The task is to find the pressure at which the lattice parameter b of Sr4ScNbSe8 (C2/m) reaches 5.067 Å, within 0.007 Å. We answer this with PBE calculations in VASP. In this workflow the setting can take the values 0, 2, 4 and 6 GPa and nothing in between.

We start at 0 GPa and obtain 5.112 Å. The next run uses 4 GPa. It was chosen because the value so far is too high and because pressure usually shortens the lattice parameters. The result is 5.013 Å. The linear estimate from the last two runs is about 1.8 GPa, so the next run is at 2 GPa, the nearest available setting. It gives 5.062 Å. This meets the target within the tolerance, and the search is complete after three runs.